### Searching among crystals of space group Pmmn for a target minimum direct gap

Goal: find which of 9 crystals of space group Pmmn has a minimum direct gap of 2.9 eV, within 0.2 eV. We calculate the minimum direct gap one candidate at a time with HSE06@PBE in GPAW 26.7.0. Before these calculations, all structures had been relaxed with r2SCAN.

For guidance, the mean atomic mass of each candidate, already known:

```
candidate  mean atomic mass (u)
MgSnO2                    43.75
Mg2SeS                    39.91
Cs3AuGe4                 110.78
ZrHfO4                    55.62
Ta2O5                     63.13
Nb2O5                     37.97
Cs3AgGe4                  99.64
ZnSnO2                    54.02
RbAlF4                    31.41
```

For crystals of space group Pmmn, past results show mean atomic mass and minimum direct gap mostly moving in opposite directions: a higher mean atomic mass, a smaller minimum direct gap. That steers the search.

1. We started with ZnSnO2. Its minimum direct gap comes out at 2.1 eV.
2. Too low, so we chose Mg2SeS, with a lower mean atomic mass of 39.91 u. It gives 3.0 eV.

This one fits 2.9 eV within the tolerance, so the search ends here after two runs.